# Search among films that contain manganese for a crystal with a prescribed net spin moment per atom

The aim was to identify, among 12 films that contain manganese, a crystal whose net spin moment per atom is 1.227 μB to within 0.060 μB, with each candidate calculated in turn by r2SCAN in VASP. Prior to these calculations, all structures were relaxed with PBEsol.

The density of states near the Fermi level of each candidate is known from earlier calculations and is listed in the following table.

| candidate | crystal structure | film | DOS within 0.2 eV of the Fermi level (states/eV per atom) |
|---|---|---|---|
| MnSi(001) | P2_13 | 6.7 Å | 0.5 |
| LiMnAs(100) | P4/nmm | 3.8 Å | 0.4 |
| MnFe2Ni3(110) | Pmmm | 6.1 Å | 0.8 |
| MnBi(10-10) | NiAs type | 7.3 Å | 0.4 |
| MnCo(110) | CsCl type | 9.9 Å | 0.9 |
| HfMnAl2Ge2(100) | – | 8 Å, Hf at the surface | 0.3 |
| Mn2B(100) | I4/mcm | 5.0 Å | 0.5 |
| MnAlPt(11-20) | P6_3/mmc | 6.4 Å | 0.5 |
| MnAl2Cu(110) | P4/mmm | 5.9 Å | 0.5 |
| MnCu2Sn(001) | Cmcm | 8.6 Å | 0.4 |
| MnAu4(110) | I4/m | 9.1 Å | 0.3 |
| Mn3Sn(0001) | P6_3/mmc | 8.5 Å | 0.9 |

Since earlier results for films that contain manganese show that a higher density of states near the Fermi level mostly goes with a larger net spin moment per atom, the candidates are chosen with this in mind. For the first candidate, MnAu4(110), the calculation gives 0.901 μB. As the result is too low, LiMnAs(100) was taken next because of its higher density of states near the Fermi level, 0.4 states/eV per atom, and it gives 1.262 μB. With this result, the search has found the crystal it was looking for, after two runs.